This section finds the biaxial strain in the (001) plane giving WMoSi4 (C2/m) a volume per atom of 13.02 Å³, within 0.04 Å³, using PET-MAD-S 1.6 calculations in UPET 0.3.1. Calculations are available only at -4.5, -3, -1.5 and 0 %.

At 0 %, the first calculation yields 13.31 Å³. −1.5 % is chosen next. The value so far is too high, and stretching a crystal usually gives it more volume. The run with −1.5 % gives 13.01 Å³. The result matches 13.02 Å³ within the tolerance. The search ends after two runs.